The question here is which of 17 crystals that contain carbon has a formation energy of 1.18 eV/atom, within 0.08 eV/atom. I calculated the formation energy for one candidate at a time with PET-OMAD-S in UPET.

The volume per atom of each candidate is known from earlier calculations and is listed in the following table.

| candidate | structure | volume per atom (Å³) |
|---|---|---|
| SnC | P6_3mc | 15.94 |
| NbSiC2 | P6_3mc | 12.21 |
| Ge5SnC6 | Cm | 12.54 |
| Cu3TeC | Pmmm | 14.83 |
| TaNb4C5 | P-6m2 | 11.33 |
| Ti3SiC2 | P6_3/mmc | 11.74 |
| NaC8 | Fddd | 10.67 |
| Zr2Hf2CN3 | Cmmm | 11.79 |
| SnPbC2 | P-4m2 | 17.03 |
| NbVCN | P3m1 | 9.84 |
| TiNbCN | P4/mmm | 10.23 |
| TiMoC2 | P3m1 | 11.66 |
| CsC8 | Fddd | 13.89 |
| Zr3Al4C6 | R-3m | 12.01 |
| TiRuMo2C2 | Imm2 | 11.93 |
| Na2Mg2SeC | Pmm2 | 21.70 |
| ZrHfC | R3m | 16.55 |

Among crystals that contain carbon, a larger volume per atom has mostly gone with a higher formation energy in earlier results. This guided the choice of candidates.

A first calculation for SnC gave 0.76 eV/atom. To bring the value up, I chose SnPbC2, whose volume per atom is larger at 17.03 Å³. Its result was 1.13 eV/atom. That places the crystal within the tolerance, and the search among the candidates ended there.